### Finding a target Debye temperature among crystals that contain strontium

We search 8 crystals that contain strontium for a Debye temperature of 575.40 K, within 10.00 K. The calculations use PBEsol in ABINIT. One candidate is done at a time.

From earlier calculations, the mean nearest-neighbour distance is known for every candidate. It is listed below.

| candidate | mean nearest-neighbour distance (Å) |
|---|---|
| SrTiO3 (cubic perovskite) | 2.11 |
| SrS (rock salt) | 2.98 |
| SrHfO3 (cubic perovskite) | 2.22 |
| SrH2 (fluorite) | 2.51 |
| SrSnO3 (cubic perovskite) | 2.20 |
| Sr5CaBi2N2 (I4/mmm) | 2.74 |
| SrZrO3 (cubic perovskite) | 2.24 |
| CsSrF3 (cubic perovskite) | 2.57 |

For crystals that contain strontium, a larger mean nearest-neighbour distance mostly goes with a lower Debye temperature. We use this to pick the next candidate.

For SrH2, the first candidate, the calculation gives 376.86 K.

Since the result is too low, the next candidate has a smaller mean nearest-neighbour distance. This is SrTiO3, with 2.11 Å. Its result: 694.10 K.

A straight line through the last two results puts the target at a mean nearest-neighbour distance of about 2.26 Å. Of the candidates left, SrZrO3 comes nearest, at 2.24 Å. It gives 576.21 K.

This crystal matches the target 575.40 K. The search stops after three runs.